Finding the pressure that gives TiO2 (C2/m) a target mean nearest-neighbour distance

For TiO2 (C2/m), find the pressure that gives a mean nearest-neighbour distance of 1.8517 Å, within 0.0007 Å. Method PBE, program unnamed. Choice of setting is restricted to 0, 2, 4 and 6 GPa.

At 0 GPa the result is 1.8610 Å. The result so far is too high, and pressure usually brings the atoms closer together. 2 GPa is therefore next and gives 1.8562 Å.

By a linear estimate the target lies at about 3.9 GPa. Next run at 4 GPa, the nearest setting: 1.8516 Å. That meets the target of 1.8517 Å within tolerance after three runs. Search complete.